# Tuning the lattice parameter a of Ni3Cu3Sn2 (R-3m) through the pressure

The goal is to find the pressure at which the lattice parameter a of Ni3Cu3Sn2 (R-3m) comes to 4.17 Å, give or take 0.01 Å. The tool for this is PET-OMat-S, run in UPET. The calculations could be run only at 0, 5, 10 and 15 GPa.

The first run, at 0 GPa, gives 4.26 Å. So far the value is too high. Physics tells us that pressure usually shortens the lattice parameters. That points the search toward 5 GPa. The run there gives 4.21 Å. By a linear estimate, the target lies near 9.0 GPa. The next run uses the closest setting, 10 GPa. It returns 4.17 Å. That counts as a match for 4.17 Å. The search stops after three runs.